### Searching crystals of two elements for a chosen mean nearest-neighbour distance

Which of 10 crystals of two elements has a mean nearest-neighbour distance of 2.1213 Å, within 0.0300 Å? To find out, the mean nearest-neighbour distance is calculated with LDA in GPAW, one candidate at a time.

For each candidate, the table below gives its mean atomic mass, which is known beforehand.

```
candidate,structure,mean atomic mass (u)
LuCd,CsCl type,143.7
Nb2V,I4/mmm,78.9
ScAl2,P6/mmm,33.0
LiF,CsCl type,13.0
AlSb,zinc blende,74.4
CdO,zinc blende,64.2
MoN,NiAs type,55.0
Ge7C,R3,65.1
ZnTe,zinc blende,96.5
Au2Pb,cubic Laves,200.4
```

Earlier results for crystals of two elements show that those with a higher mean atomic mass mostly have a larger mean nearest-neighbour distance. This guides the choice of the next candidate. Calculated first, Nb2V yields a mean nearest-neighbour distance of 2.6913 Å. The result lies above the target. We move to a crystal with a lower mean atomic mass, LiF (13.0 u), and get 2.1507 Å. That matches the target of 2.1213 Å within the tolerance, so the search ends with this crystal.